## Progress on matching a set density among crystals of space group P4/nmm

We set out to find which of 10 crystals of space group P4/nmm has a density of 3.95 g/cm³, within 0.30 g/cm³, calculating the density with PBE in the unnamed code for one candidate at a time.

Below, each candidate appears with its mean atomic mass, which was available from the outset.

```
candidate  mean atomic mass (u)
Li2W                         66
BeTlMo                      103
AgSi                         68
GdIrF                       123
Hf4Te                       168
Ga2AsP                       61
BeTe                         68
CaBeRh                       51
ZrTiN                        51
GdRuAsO                      87
```

Since earlier work on crystals of space group P4/nmm found that a higher mean atomic mass usually accompanies a higher density, the candidates were chosen with this in mind.

1. A first calculation, for GdRuAsO, yielded a density of 8.56 g/cm³.
2. That was higher than wanted, so the search continued with CaBeRh, which has a lower mean atomic mass at 51 u. Its result was 4.15 g/cm³.

This is the crystal that was sought, so the search ended here after two runs.